The question addressed here is at which biaxial strain in the (0001) plane the volume per atom of Si7SnC8 (R3m) equals 10.83 Å³ to within 0.02 Å³. Calculations with PET-OMat-S+D3(BJ) in UPET are used to answer it. The available runs are restricted to the settings -1, -0.5, 0, +0.5 and +1 %.

The first run, at 0 %, gives 10.92 Å³.

As the current value is too high and stretching a crystal usually gives it more volume, the search moves to -0.5 %. The result there is 10.82 Å³.

With this result the target of 10.83 Å³ is met within the tolerance, and the search ends.